The volume per atom of W2MoN3 (I4/mmm) is calculated at several values of pressure with CHGNet 0.3.0 in the chgnet package, until it reaches 10.53 Å³ to within 0.01 Å³. Calculations are available only at 0, 2, 4 and 6 GPa.

At 0 GPa, the first calculation gives 10.57 Å³. At this stage the result is too high. It is known that pressure lowers the volume per atom, so the search moved to 2 GPa, which gave 10.50 Å³. Neither 0 GPa nor 2 GPa gives a result within the tolerance, although the target, 10.53 Å³, lies between them. The closer of the pair is 2 GPa, at 10.50 Å³. Interpolating linearly between them gives an estimate of about 1.1 GPa.